The target is a longitudinal speed of sound of 5.635 km/s for AlSb (zinc blende), with a tolerance of 0.200 km/s. The share of Sb replaced by P is varied, and each setting is calculated with PBEsol in VASP. Only the values 0, 25, 50, 75 and 100 % can be sampled in the calculations.

The first run, at 100 %, gives 7.938 km/s. Run one used the outermost setting, and the value came out too high. The remaining settings are all on one side. The search moved to 50 %. This run gave 5.735 km/s. The result is within the tolerance, so the search stops. In total we made two runs.